Crystals that contain hafnium screened for a target volume per atom

This entry records the search for a crystal, among 10 crystals that contain hafnium, with a volume per atom of 24.2 Å³, within 0.3 Å³. The volume per atom is calculated with PBE+D3(BJ) in GPAW, one candidate at a time.

For all candidates, the mean atomic mass is available in advance, as shown below.

| candidate | structure | mean atomic mass (u) |
|---|---|---|
| HfVSe4 | P2/m | 90.89 |
| Hf2TaSe2S4 | P-3m1 | 91.57 |
| ZrHfSe2S2 | Pm | 81.96 |
| Hf2VSe2S4 | Cm | 77.12 |
| HfTi3N4Cl4 | Cmm2 | 43.33 |
| ZrHfTe2Se2 | C2/m | 113.81 |
| HfTi4Se7S3 | P3m1 | 67.93 |
| HfO2 | CdI2 type | 70.16 |
| HfVSe4 | C2/m | 90.89 |
| ZrHf4Se10 | P-3m1 | 106.33 |

Among crystals that contain hafnium, earlier results indicate that a higher mean atomic mass mostly goes with a larger volume per atom. The choice of candidates follows this trend.

For the first candidate, HfVSe4 (C2/m), the calculation yields 21.7 Å³. With the value too low, ZrHf4Se10 is chosen next for its higher mean atomic mass of 106.33 u. The calculation returns 24.3 Å³. This crystal therefore meets the target of 24.2 Å³ within the tolerance and is the one sought.